# Finding the biaxial strain in the (001) plane at which Sr2ZrO4 (I4/mmm) reaches a target mean nearest-neighbour distance

We sought the biaxial strain in the (001) plane at which the mean nearest-neighbour distance of Sr2ZrO4 (I4/mmm) reaches 2.1700 Å, within 0.0006 Å, using PET-OMat-S calculations in UPET 0.3.1. Runs can be carried out only at -4.5, -3, -1.5 and 0 %, with no intermediate settings.

At -1.5 %, the initial run returns 2.1775 Å. So far the value is too high. It is known that stretching a crystal usually moves its atoms apart, and the search therefore continues with -4.5 %, for which we obtain 2.1698 Å.

This value is within the tolerance, so the search ends after two runs. Interpolated between the runs, the setting giving precisely 2.1700 Å lies at about -4.42 %.